## Screening crystals of 5 elements by volume per atom

There are 13 crystals of 5 elements to choose from, and the one wanted has a volume per atom of 11.30 Å³, to within 1.00 Å³. Its volume per atom is found by calculations with PBEsol in VASP, done for one candidate after another. Before the search starts, the mean atomic mass of each candidate is known. The values are given below.

```
candidate,structure,mean atomic mass (u)
CsRbSnI2Br4,I-4m2,101.17
ZrHfTi2Si4Ge4,P2,64.03
Al3Ga6In2SbP12,C2,50.93
Na2HgSnSe3S,Cm,79.28
Y2AlGa3In2O12,R3,41.78
BaCoWSnO6,F-43m,59.48
Hf2Ta2NbCN4,Cm,87.98
AlIn4BAs5P,Cm,75.22
AlGaIn2SeS3,Pm,62.69
Hg2GeSnAs3P,P1,106.03
Cs2Pb2I2BrCl3,Pmmm,112.03
ZrTa2NbSi3Ge,Pm,87.86
Ti2MnAl2FePt2,P-4m2,81.33
```

Earlier results for crystals of 5 elements show that those with a higher mean atomic mass mostly also have a larger volume per atom. This was used to guide the choice of candidates.

BaCoWSnO6 is calculated first, with a result of 12.61 Å³. The value is too high. The next choice is therefore Al3Ga6In2SbP12, which has a lower mean atomic mass of 50.93 u, and its result is 21.57 Å³. Against the rule of thumb, Al3Ga6In2SbP12 gives a value further from the target. So the mean atomic mass is only a rough guide, and more candidates are tried. Since the result is above the target, a crystal with a lower mean atomic mass is chosen next. This is Y2AlGa3In2O12, whose mean atomic mass is 41.78 u, and it gives 11.38 Å³. Since this lies within the tolerance, this crystal is the one being searched for.